For GaN (zinc blende), the biaxial strain in the (110) plane is sought at which the minimum direct gap equals 2.377 eV, with a tolerance of 0.020 eV. The values are obtained from calculations with TASK in VASP 6.6.1. The atomic positions and cell shapes were taken from earlier relaxations carried out with r2SCAN. Calculations can be performed only at the following settings: -1.2, 0, +1.2 and +2.4 %.

An initial calculation at 0 % yields 2.784 eV.

The result lies above the target. Since one run alone does not show which way to go, a further calculation follows at +2.4 %. It yields 2.373 eV. The result is therefore close enough to the target of 2.377 eV, and the search ends after two runs.